The bulk modulus is to be 188 GPa, within 6 GPa, for one of 9 crystals of three elements. Candidates are calculated singly with MACE-MPA-0+D3(BJ), using MACE 0.3.16. The candidates and their volumes per atom, as found in earlier calculations, are given in the table.

| candidate | structure | volume per atom (Å³) |
|---|---|---|
| Ce3ZrO8 | C2/m | 12.8 |
| GaAlAs2 | Pmn2_1 | 22.8 |
| SrCa2O3 | Immm | 15.8 |
| GeSn2Se6 | P-31m | 24.4 |
| Zn2PI | P3m1 | 25.3 |
| Si3GeC4 | P-43m | 10.7 |
| Y3NbO7 | Pnma | 13.4 |
| Ga4Se3S | P3m1 | 24.2 |
| CuAgS | Cmcm | 17.9 |

We are guided by earlier results for crystals of three elements: where the volume per atom is larger, the bulk modulus is mostly lower. The calculation for SrCa2O3, taken first, gives 88 GPa. The value is too low. Moving to a smaller volume per atom, Si3GeC4 (10.7 Å³) gives 211 GPa. Linearly, the target corresponds to a volume per atom of about 11.7 Å³. Among the remaining crystals, Ce3ZrO8, with 12.8 Å³, is nearest. It gives 196 GPa. From the last two results, a straight line places the target at about 13.9 Å³ in volume per atom. We take Y3NbO7 (13.4 Å³) and obtain 133 GPa. After four runs, the search ends without a match. The results and the guiding rule place the wanted volume per atom between 12.8 Å³ and 13.4 Å³, but no remaining candidate lies within these bounds. Closest was Ce3ZrO8, with 196 GPa.